The aim is to find the strain along [001] under uniaxial stress at which the uniaxial stress of BeSiN2 (I-42d) reaches 2.5 GPa, within 0.5 GPa. Calculations with PBEsol in VASP answer this. Only the settings -1.6, -0.8, +0.8 and +1.6 % are accessible in the calculations.

Starting at -1.6 %, the calculation returns -4.7 GPa. The value obtained so far was too low. It is known that more stretching needs more tensile stress. The next run therefore used +0.8 %, on the side this points to. It gave 2.5 GPa. The run at +0.8 % gives 2.5 GPa, which meets the target. In total, two runs were needed.